The question is which strain along [11-20] under uniaxial stress brings the volume per atom of SiO2 (P6_422) to 13.649 Å³, with a tolerance of 0.005 Å³. It is answered with r2SCAN calculations in VASP 6.6.1. Results can be obtained for -1, -0.5, 0, +0.5 and +1 %, and for no setting in between or beyond.

The initial run is at 0 %. It gives 13.671 Å³.

So far the result is too high. It is known that stretching a crystal usually gives it more volume. This points to −1 % as the next setting, and it gives 13.621 Å³.

The last two runs define a straight line that meets the target at about −0.44 %. Running at the nearest available setting, −0.5 %, gives 13.646 Å³.

The result lies close enough to the target of 13.649 Å³, so no further run is needed.